Using PET-OMAD-S in UPET 0.3.1, we searched among 8 crystals of space group P4/mmm that contain chlorine for one whose volume per atom is 32.1 Å³, allowing a deviation of 0.5 Å³, and calculated the candidates one by one. The following table lists the candidates together with their mean atomic mass, known in advance.

```
candidate   mean atomic mass (u)
K2NiCl4                    39.81
KAgCl2                     54.47
Cs2ScTlCl6                 72.79
NaAgCl2                    50.44
RbAgCl2                    66.06
LiAgCl2                    46.43
Mg2CdSbCl3                 55.59
Rb2BrCl                    71.57
```

Since earlier work on crystals of space group P4/mmm that contain chlorine found that a higher mean atomic mass usually accompanies a larger volume per atom, the candidates were chosen with this in mind.

A first calculation, for RbAgCl2, yielded a volume per atom of 27.2 Å³.

The result was too low. We therefore chose a candidate with a higher mean atomic mass, Cs2ScTlCl6 with 72.79 u, and obtained 32.2 Å³.

This is the crystal that was sought, so the search ended here after two runs.